### Tuning the lattice parameter c of Li6AlCu (P-6m2) by share of Li replaced by Ag

At which share of Li replaced by Ag does the lattice parameter c of Li6AlCu (P-6m2) reach 4.6598 Å, within 0.0070 Å? This was determined by vdW-DF-C09 calculations in SIESTA. Calculations are available only at 0, 5.56, 8.33 and 16.67 %.

The search begins at 5.56 %, where the result is 4.6145 Å.

The result lies too low, and one run alone does not indicate the direction of change. A second calculation at 8.33 % yields 4.6072 Å.

Since the last change was in the wrong direction, 0 % is tried instead and yields 4.6631 Å.

This agrees with the target of 4.6598 Å within the tolerance, and the search ends after three runs.

By interpolation between the calculated points, the value 4.6598 Å corresponds to approximately 0.38 %.

The runs described above are listed below in the order in which they were carried out.

| share replaced (%) | c (Å) |
|---|---|
| 5.56 | 4.6145 |
| 8.33 | 4.6072 |
| 0 | 4.6631 |